Among 10 crystals that contain aluminium, one with a band gap of 1.803 eV, within 0.300 eV, is sought. Candidates are calculated one at a time with HSEsol in VASP. The crystal structures were relaxed beforehand with PBE.

The mean atomic mass of each candidate is already known:

| candidate | structure | mean atomic mass (u) |
|---|---|---|
| AlPO4 | C222_1 | 20 |
| Al2Ga3InP3N3 | P31m | 43 |
| La2AlGaO6 | R-3 | 47 |
| AlB2P3 | P3m1 | 24 |
| ScAlO3 | R3c | 24 |
| AlIn3As4 | P-43m | 84 |
| InAlSb2 | P-4m2 | 96 |
| Y2ScAlO6 | P-6m2 | 35 |
| AlIn5Sb4As2 | P3m1 | 103 |
| ScAlO3 | R3 | 24 |

Within crystals that contain aluminium, mean atomic mass and band gap mostly move in opposite directions in earlier results, with a higher mean atomic mass giving a smaller band gap. This guides which candidate comes next.

The search starts with ScAlO3 (R3), which gives 6.207 eV.

The result is too high. Next is AlIn3As4, whose mean atomic mass is higher at 84 u, and it gives 0.694 eV.

Since the value is too low, La2AlGaO6 follows, with its lower mean atomic mass of 47 u. The result is 5.908 eV.

After three runs, the search ends without a match. The results and the search rule point to a mean atomic mass between 47 u and 84 u, and none of the remaining untried candidates lies in that range. The closest was AlIn3As4, with 0.694 eV.